Here we look for a crystal among 10 crystals that contain lutetium with a formation energy of -1.3169 eV/atom, within 0.0600 eV/atom, calculating the formation energy with r2SCAN+D3(BJ)-ATM in the unnamed code candidate by candidate.

The table below gives the known mean atomic mass for each candidate.

| candidate | structure | mean atomic mass (u) |
|---|---|---|
| Lu2Ti2O7 | Fd-3m | 50.7 |
| LaLuS3 | Pnma | 82.0 |
| LuTaSi2O8 | I-4m2 | 45.0 |
| Lu2Hf2O7 | Fd-3m | 74.4 |
| LaLuGa2O6 | R32 | 54.9 |
| LaLuAl2O6 | R32 | 46.4 |
| LuYV2O8 | I-4 | 41.1 |
| LuTe | WC type | 151.3 |
| LaLuSe3 | Pnma | 110.2 |
| LuGaO3 | R-3c | 58.5 |

For crystals that contain lutetium, earlier results point to a simple pattern: the mean atomic mass and the formation energy tend to rise together. A higher mean atomic mass mostly means a higher formation energy, and the choice follows from that.

The search starts with LaLuSe3, which gives -2.2511 eV/atom.

That is too low, so the next candidate has a higher mean atomic mass: LuTe, with 151.3 u. It gives -1.2968 eV/atom.

So this is the crystal in question, and the search stops after two runs.